Selecting among crystals of three elements by Debye temperature

Among 10 crystals of three elements, one is sought whose Debye temperature is 665 K, within 20 K. Each candidate is calculated in turn, using PET-MAD-S 1.6 in UPET.

For each candidate, the mean nearest-neighbour distance is already known from earlier calculations. The following table gives these values.

```
candidate  structure  mean nearest-neighbour distance (Å)
Al2PN          P-4m2                                2.093
GaAlP2         P-4m2                                2.365
Cs2IF         P4/mbm                                3.159
V4SiC3      P6_3/mmc                                2.099
MgCuSe2         P3m1                                2.439
LiCuAu          Imma                                2.640
Ba3GeSe4       Pm-3m                                3.229
Cd2Hg5S7         R3m                                2.559
VMoGe4          Cmme                                2.651
Sc2ZnPd      Heusler                                2.863
```

Earlier work on crystals of three elements gives a rule. A larger mean nearest-neighbour distance mostly means a lower Debye temperature. The search follows this rule.

The first calculation is for VMoGe4. Its Debye temperature is 536 K.

Since this is too low, MgCuSe2 is chosen next. Its mean nearest-neighbour distance, 2.439 Å, is smaller. It gives 215 K.

Against the rule of thumb, MgCuSe2 moved the result away from the target. So the mean nearest-neighbour distance is only a rough guide. The search goes on. Since the value is too low, the search moves to a smaller mean nearest-neighbour distance and takes Al2PN (2.093 Å), which yields 668 K.

So this crystal meets the target of 665 K. The search stops.